# Tuning the volume per atom of ScN (rock salt) by biaxial strain in the (001) plane

Calculations with PET-MAD-S 1.6, run in UPET, were set up to find the biaxial strain in the (001) plane at which the volume per atom of ScN (rock salt) reached 11.652 Å³, give or take 0.020 Å³. Only a fixed set of settings was available for the simulations: 0, +0.8, +1.6 and +2.4 %.

At 0 %, the starting point, the result was 11.228 Å³. With the current value too low, the search drew on a basic fact: stretching a crystal usually gives it more volume. Following it, the next run was made at +1.6 % and gave 11.510 Å³. According to a linear estimate from the last two points, the target lay at about +2.41 %. The run at +2.4 %, the nearest setting, gave 11.655 Å³. This result fell within the tolerance, so no further runs were needed. In all, the search took three runs.